Candidates: 12 point defects in crystals that contain zirconium. Wanted: a defect formation energy of 4.614 eV, tolerance 0.100 eV. The defect formation energy is computed candidate by candidate with PBEsol in the unnamed code.

Table of outward shifts of the neighbours, one per candidate, from earlier calculations:

| candidate | crystal structure | defect | mean outward shift of neighbours (Å) |
|---|---|---|---|
| Zr8C3N5 | Cm | N vacancy (site 5 of 5), cell of 31 atoms | 0.073 |
| YZrHf2 | Pmm2 | Hf-on-Zr antisite, cell of 32 atoms | -0.009 |
| Zr2CN | R-3m | N vacancy, cell of 27 atoms | 0.070 |
| ZrHfSbAs | P6_3mc | Sb vacancy, cell of 31 atoms | 0.026 |
| ZrHfCN | P4/mmm | Hf vacancy, cell of 31 atoms | 0.117 |
| ZrPI | – | Zr-on-I antisite, sheet, cell of 36 atoms | 0.282 |
| ZrHfTi4N6 | C2/m | Ti vacancy (site 1 of 2), cell of 23 atoms | 0.080 |
| ZrAg3Bi3S8 | R-3m | Ag-on-S antisite (5-fold site), cell of 30 atoms | -0.006 |
| ZrAl3 | I4/mmm | Al vacancy (site 1 of 3), cell of 39 atoms | -0.029 |
| Zr3HfN4 | Imm2 | Hf vacancy, cell of 31 atoms | 0.108 |
| Zr2Ti3N5 | R-3m | Zr vacancy, cell of 39 atoms | 0.051 |
| Zr2HfTiO8 | C222 | O vacancy (next to 1 Ti and 2 Zr), cell of 35 atoms | -0.013 |

Guide for this search: among point defects in crystals that contain zirconium, those with a larger outward shift of the neighbours mostly have a higher defect formation energy. This comes from earlier results.

Candidate 1 is the Hf vacancy in ZrHfCN. The calculated defect formation energy is 5.003 eV. The result is above the target. The Hf vacancy in Zr3HfN4 has a smaller outward shift of the neighbours (0.108 Å) and is tried next. It gives 4.670 eV. This is the crystal the search was for. The search ends.